Here 10 crystals that contain copper are screened for a density of states near the Fermi level of 0.299 states/eV per atom, within 0.020 states/eV per atom. The density of states near the Fermi level of each candidate is computed separately with LDA+SOC in GPAW. Each crystal structure had first been relaxed using r2SCAN. Each candidate's mean atomic mass is already available. The values are given below.

```
candidate	mean atomic mass (u)
CuAg2Sn (P3m1)	99.5
Al4CuRu (C2/m)	45.4
Cu3W4 (P6/mmm)	132.3
Cu5AuSn2 (Amm2)	94.0
Al4CuRh (C2/m)	45.7
Al4CuRu (Cmmm)	45.4
Hf2Cu (I4/mmm)	140.2
CuRuWMo (Pmm2)	111.1
Nb4Cu3 (P6/mmm)	80.3
ZnGaCuIr (I-4m2)	97.7
```

Within crystals that contain copper, earlier results show a trend. Those whose mean atomic mass is higher mostly have a density of states near the Fermi level that is higher. This trend guides which candidate is taken next.

1. The search starts with Nb4Cu3, which gives 0.934 states/eV per atom.
2. Since the result is too high, Al4CuRu (C2/m) is chosen next for its lower mean atomic mass of 45.4 u. It yields 0.223 states/eV per atom.
3. Line through the last two results: mean atomic mass ≈ 49.1 u. Nearest candidate left is Al4CuRh at 45.7 u. It gives 0.306 states/eV per atom.

This crystal is therefore the one that was sought.